This search uses MACE-MPA-0+D3(BJ) in MACE to find out at which biaxial strain in the (0001) plane the in-plane stress of BiSb3Te5Se (R3m) comes to 0.5 GPa, within 0.1 GPa. For this, the options are -2, -1, +1 and +2 %, with nothing outside that list.

The first run, at -1 %, gives -0.6 GPa. So far the result is too low, and more stretching needs more tensile stress. That points to +1 %, and the run there gives 0.5 GPa. That is within tolerance of the target, so the search stops here after two runs.